Target density of states near the Fermi level for TiN (rock salt): a scan over share of N replaced by C

The aim is to find the share of N replaced by C at which the density of states near the Fermi level of TiN (rock salt) reaches 0.397 states/eV per atom, within 0.010 states/eV per atom. Calculations with AM05 in VASP 6.6.1 answer this. Only the settings 0, 25, 50, 75 and 100 % were available for the runs.

Run one is at 25 %, with a result of 0.351 states/eV per atom. The target is higher than this. A second point at 75 % is taken to find the direction. It returns 0.227 states/eV per atom. A straight line through the last two runs reaches the target at about 6 %. The nearest available setting is 0 %. It gives 0.396 states/eV per atom. The result falls within the tolerance. In total, the search took three runs.